This section searches 14 crystals of space group Cmmm for a volume per atom of 12.512 Å³, with a tolerance of 0.200 Å³. The volume per atom is calculated for each candidate in turn, with PBEsol in CP2K. The table below gives the mean atomic mass of every candidate, which is known in advance.

```
candidate,mean atomic mass (u)
TiNbO4,34.13
Ta3Ga,153.14
VPbO4,53.69
SrCaFe4As4,65.08
TaNbO4,56.31
VRuO4,36.00
Al4CoNiRu2,53.46
BaCuO2,58.22
ScTaO4,48.32
NbAl6W,54.83
MoSi,62.02
Fe2PdPt,103.30
NiCu3,62.33
CoCu3,62.39
```

The choice is guided by a trend seen in earlier results for crystals of space group Cmmm: those with a higher mean atomic mass mostly show a larger volume per atom.

The first candidate is MoSi, with a volume per atom of 14.171 Å³.

Too high, so VRuO4 is tried next, with a lower mean atomic mass of 36.00 u. Its result is 9.963 Å³.

On a straight line through the two latest results, the target corresponds to a mean atomic mass near 51.76 u. Next is Al4CoNiRu2, the closest of those left at 53.46 u. It gives 12.482 Å³.

This is the crystal the search was looking for, found after three runs.